# Matching a wanted elastic constant C44 within a set of crystals that contain silver

We look for an elastic constant C44 of 33 GPa, within 3 GPa, among 13 crystals that contain silver. Each candidate is calculated separately. The method is PET-OMat-S, the program UPET.

The table shows the volume per atom for each candidate. These values come from earlier calculations.

| candidate | structure | volume per atom (Å³) |
|---|---|---|
| ScZn3Ag4 | Im-3m | 17.412 |
| LiAg2 | P-3m1 | 16.886 |
| AlAgHg2S4 | I-42m | 24.198 |
| In2AgAuPd2 | P-6m2 | 18.332 |
| TiCuAgW | P4mm | 15.561 |
| NiAgAu4Sn6 | P3m1 | 22.679 |
| Mn2GaAgSe4 | I-42m | 25.607 |
| Co2AgPd | P-6m2 | 13.957 |
| Tl5AgSe3 | P-62m | 32.663 |
| AlCu2Ag | Heusler | 14.028 |
| TiCu2AgW | I4mm | 14.737 |
| HfTiAg3 | P4mm | 18.182 |
| TiAgRu2 | I-4m2 | 14.983 |

Among crystals that contain silver, a larger volume per atom mostly goes with a lower elastic constant C44. Earlier results show this. It guides our choice.

First we calculate TiCu2AgW. Its elastic constant C44 is 79 GPa. Too high. We need a larger volume per atom, so we take AlAgHg2S4 (24.198 Å³). It gives 25 GPa. The straight line through the last two results reaches the target at a volume per atom of about 22.796 Å³, and NiAgAu4Sn6 (22.679 Å³) is closest among those left. It gives 26 GPa. This is too low. So we pick a crystal with a smaller volume per atom: In2AgAuPd2, with 18.332 Å³. It gives 6 GPa. Against the rule of thumb, In2AgAuPd2 takes us away from the target. The volume per atom is not the only factor. The search continues. Since the result is too low, the next candidate has a smaller volume per atom. This is TiAgRu2, with 14.983 Å³. Its result: 95 GPa. Linear estimate puts the volume per atom at about 17.316 Å³, so ScZn3Ag4 (17.412 Å³) is next. It gives 34 GPa. This is the crystal we want. It took six runs to find it.